At which biaxial strain in the (010) plane does the density of Ni6Pd (Immm) reach 9.400 g/cm³, within 0.008 g/cm³? I answer this with PET-OMat-S calculations in UPET. Available settings: -0.8, 0, +0.8 and +1.6 %. Calculations at other settings are not possible.

My first run is at 0 %. It gives 9.469 g/cm³.

My current result is too high, and stretching a crystal usually lowers its density. I therefore chose +0.8 % and obtained 9.422 g/cm³.

Right direction, but too short a step. I continue to +1.6 % and get 9.381 g/cm³.

The search ends without a match. Results for +0.8 % and +1.6 %, adjacent settings, fall on either side of 9.400 g/cm³, and both are outside the tolerance. +1.6 % comes closest at 9.381 g/cm³. Interpolating linearly between them, I estimate the target setting at about +1.23 %.

The table below lists every run described above, in the order I made them.

```
strain (%)	density (g/cm³)
0	9.469
0.8	9.422
1.6	9.381
```